The volume per atom of AlGa3O6 (R3) is to be brought to 9.622 Å³, within 0.020 Å³, by adjusting the biaxial strain in the (10-10) plane. Each run is a PET-OMAD-S calculation in UPET 0.3.1. Calculations are available at the following settings only: -1.6, -0.8, 0, +0.8 and +1.6 %.

A first run at 0 % gives 9.423 Å³.

It is known that stretching a crystal usually gives it more volume. With the current value too low, the appropriate next setting is therefore +1.6 %, giving 9.615 Å³. The result meets the target within the tolerance, and the search stops here, after two runs.